### Search over pressure for a chosen elastic constant C13 of WSi2 (I4/mmm)

The question here is which pressure brings the elastic constant C13 of WSi2 (I4/mmm) to 106.4 GPa, within 2.0 GPa. I ran PBEsol in VASP to find it. The available runs cover 0, 2.5, 5 and 10 GPa and nothing in between.

At 5 GPa the result is 117.1 GPa. The result lies above the target. I do not yet know which way to go, so I try 0 GPa, which gives 101.9 GPa. By a linear estimate from the last two runs, the target lies near 1.5 GPa. I run the closest available setting, 2.5 GPa, and get 109.5 GPa. I found no setting that works. 0 GPa and 2.5 GPa are neighbouring settings, and the target of 106.4 GPa lies between their results, but neither result is within the tolerance. The closer one is 2.5 GPa, at 109.5 GPa. A straight line between the two results reaches the target at about 1.5 GPa.